**Screening crystals that contain potassium for a target minimum direct gap**

Which of 12 crystals that contain potassium has a minimum direct gap of 2.933 eV, within 0.100 eV? The minimum direct gap is calculated with PBE in GPAW for one candidate at a time. Structures: relaxed with PBEsol prior to these calculations. The mean atomic mass of each candidate is already known:

| candidate | structure | mean atomic mass (u) |
|---|---|---|
| K3NaCr2O8 | P-3m1 | 26.6 |
| K2HfSb2S6 | P-3 | 63.0 |
| K2TiBr2Cl4 | Imm2 | 47.5 |
| KPH2SO3 | Cm | 19.0 |
| K3GaO3 | C2/m | 33.6 |
| K6InAuS4 | R-3 | 56.2 |
| K2TiF6 | P-3m1 | 26.7 |
| K2CuBiI6 | Fm-3m | 111.2 |
| KYHf2O6 | P4/mmm | 58.1 |
| KInP2S7 | C2 | 40.0 |
| K2ZrSb2S6 | P-3 | 55.0 |
| K2AuCl3 | P-3m1 | 63.6 |

For crystals that contain potassium, earlier results indicate that minimum direct gaps mostly fall as mean atomic masses rise. Candidates are chosen accordingly.

First candidate: K2HfSb2S6. Its minimum direct gap is 1.831 eV. The value is too low. KInP2S7, with a lower mean atomic mass of 40.0 u, comes next and gives 2.151 eV. Below target. K3NaCr2O8, whose mean atomic mass is lower at 26.6 u, gives 2.979 eV. This crystal is the one sought. Search complete.